# Finding the biaxial strain in the (001) plane that gives La2Co3 (Cmce) a chosen density

Using UPET 0.3.1 with PET-OMat-S, we search for the biaxial strain in the (001) plane giving La2Co3 (Cmce) a density of 7.894 g/cm³, within 0.008 g/cm³. Any run has to use one of -2, -1, 0, +1 and +2 %.

A first run at -2 % returns 8.026 g/cm³. Next comes 0 %, chosen because stretching a crystal usually lowers its density and the value so far is too high. This run gives 7.924 g/cm³.

Next, a linear estimate: about +0.6 %. The nearest available setting is +1 %, and it gives 7.889 g/cm³. Since this falls within the tolerance, no further run is needed.